Search among 13 point defects in crystals that contain indium for a maximum gap near the Fermi level of 0.50 eV within 0.07 eV, calculating one candidate at a time with PBEsol in GPAW 26.7.0.

Distance to the site's neighbours for each candidate, from earlier calculations:

```
candidate    crystal structure                                             defect  mean distance to neighbours (Å)
InS                          –                                      25% Ge, sheet                            2.437
InAlSb2                   P3m1                         Sn-doped, cell of 36 atoms                            2.689
Al7InN8                   P3m1                                            12.5% C                            1.988
InTe                         –                                      25% Pb, sheet                            2.990
In2O3                     R-3c                         Ge-doped, cell of 30 atoms                            1.979
ScAlIn2O6                   R3                         Sn-doped, cell of 40 atoms                            2.104
AlIn2As3                  Imm2                         Pb-doped, cell of 30 atoms                            2.745
AlInAs2                  P-4m2  12.5% Cd, +2.4% biaxial strain in the (001) plane                            2.614
SrInAs                    P3m1                                           11.1% Na                            3.058
AlInO3                     R3m                                           14.3% Ge                            1.984
Ga3In3Se4S2                  –                                    16.7% Cl, sheet                            2.603
Al2InAsP2                 Imm2                         Sn-doped, cell of 30 atoms                            2.605
Al2InAs3                  C222                          P-doped, cell of 24 atoms                            2.441
```

In earlier results for point defects in crystals that contain indium, the maximum gap near the Fermi level is mostly smaller when the distance to the site's neighbours is larger. This is used to pick candidates.

Start with Sn-doped ScAlIn2O6. Its maximum gap near the Fermi level is 2.37 eV. This is too high, so a crystal with a larger distance to the site's neighbours is taken next: SrInAs with 11.1% Na, whose distance to the site's neighbours is 3.058 Å. It gives 0.32 eV. Linear estimate from the last two results: distance to the site's neighbours about 2.974 Å. Closest remaining is InTe with 25% Pb, at 2.990 Å, giving 0.51 eV. That meets the target. The search ends with this crystal after three runs.